Determination of the biaxial strain in the (110) plane that sets the maximum zone-centre phonon frequency without LO shift of TiN (rock salt)

This section determines the biaxial strain in the (110) plane for which TiN (rock salt) has a maximum zone-centre phonon frequency without LO shift of 292 cm⁻¹, with a tolerance of 4 cm⁻¹. The calculations were done with tblite at the GFN1-xTB level. Settings other than -1.5, -0.75, 0, +0.75 and +1.5 % cannot be run.

The first run, at 0 %, gives 283 cm⁻¹.
As the value is too low and one run gives no direction, a second calculation is performed at -0.75 %, with the result 302 cm⁻¹.
No setting satisfies the tolerance. The neighbouring settings -0.75 % and 0 % bracket the target of 292 cm⁻¹, and of these 0 % comes closest, with 283 cm⁻¹. Interpolating linearly between them places 292 cm⁻¹ at about -0.36 %.